# The ionisation energy across films that contain magnesium and the search for a match

Among 9 films that contain magnesium, we look for one with an ionisation energy of 4.9 eV, within 0.1 eV, calculating the ionisation energy with r2SCAN in VASP 6.6.1 for one candidate at a time. Structural relaxation was carried out separately, with PBE, ahead of these calculations.

We start from the band gap values of the candidates, which earlier calculations have already provided.

```
candidate,crystal structure,film,band gap (eV)
Mg2TeS(010),Cm,10.8 Å,2.9
Mg2Sn(111),–,"12 Å, Mg at the surface",0.4
MgPbTeSe(11-20),R3m,6.4 Å,1.0
MgZn4S5(11-20),–,"8 Å, S at the surface",3.2
MgSiSb2(010),Pna2_1,13.5 Å,1.0
Mg4SnPb(110),–,"10 Å, Sn at the surface",0.3
MgSiN2(11-20),P3m1,9.3 Å,2.1
MgTiO3(001),C2/m,17.8 Å,2.5
Mg2Pb(111),antifluorite,15.9 Å,0.3
```

Earlier work on films that contain magnesium shows that their band gap and ionisation energy mostly rise together: a larger band gap tends to mean a higher ionisation energy. This informs our choice.

First in line is Mg2Pb(111). Its ionisation energy is 3.3 eV. The result falls short of the target, which points to a larger band gap. We therefore take MgPbTeSe(11-20) (1.0 eV) and obtain 4.8 eV. This is close enough to 4.9 eV to satisfy the tolerance, and we take this crystal as the result.